Which of 9 crystals that contain molybdenum comes to a Young's modulus of 280 GPa, give or take 8 GPa? To find out, PBEsol calculations in the unnamed plane-wave code are run for one candidate at a time.

Earlier calculations have already provided the formation energy of every candidate, summarised in the table that follows.

```
candidate          formation energy (eV/atom)
HfMoSi (Fmmm)                           -0.54
Nb3MoN4 (Pmm2)                          -1.08
TaMo2 (I4/mmm)                          -0.17
VMoC2 (R3m)                              0.29
Ti3Ru2Mo (P4/mmm)                       -0.53
Nb2Fe3Mo (R-3m)                         -0.11
Pt2WMo (P4/mmm)                         -0.25
Ti4MoN5 (C2/m)                          -1.63
Al2RhMo (P4/mmm)                        -0.50
```

Earlier results for crystals that contain molybdenum show that those with a higher formation energy mostly have a lower Young's modulus, and this guides the choice of candidates.

The search opens with Nb3MoN4, for which the result is 501 GPa. The value is too high, which points to a higher formation energy. The next choice, Nb2Fe3Mo at -0.11 eV/atom, yields 275 GPa. The value is close enough to the target of 280 GPa, so the search ends with this crystal.